# Selecting from crystals that contain germanium by band gap

The task is to find, among 14 crystals that contain germanium, a crystal whose band gap is 2.01 eV, to within 0.10 eV. Each candidate is calculated in turn with LAK in VASP. The crystal structures were relaxed beforehand with PBEsol, a different method from the one used for these values. The following table lists the candidates together with their mean atomic mass, which is already known.

```
candidate           mean atomic mass (u)
LaCd2Ge2 (P-3m1)                   101.8
Pd2SiGe (P2_1/c)                    78.4
CaNi2Ge2 (I4/mmm)                   60.5
Co2Ir2Si3Ge (Pm)                    82.4
Ti2GeO6 (C222)                      29.4
Ti3GeO8 (Cmmm)                      28.7
HfGeO4 (Cmmm)                       52.5
Mg4Si2GeSnN8 (P1)                   28.5
Hf2Ge3O10 (C2/m)                    49.0
MgGePN (P3m1)                       35.5
VGeSnC (P3m1)                       63.6
SiGePb2O8 (Cmm2)                    53.6
Hf2Ni2GeSn (P-4m2)                 111.0
PtGe (Pnma)                        133.9
```

Earlier results for crystals that contain germanium show that those with a higher mean atomic mass mostly have a smaller band gap, and this guides the choice of candidates. For the first candidate, Ti2GeO6, the band gap is 4.42 eV. This is too high, so a crystal with a higher mean atomic mass comes next: Co2Ir2Si3Ge, with 82.4 u. It gives 0.00 eV. A straight line through the last two results puts the target at a mean atomic mass of about 58.3 u. Of the remaining candidates, CaNi2Ge2 comes nearest, with 60.5 u, and gives 0.00 eV. That is too low, so the next candidate should have a lower mean atomic mass: MgGePN, at 35.5 u. It gives 2.01 eV. That is close enough to 2.01 eV, and the search ends with this crystal.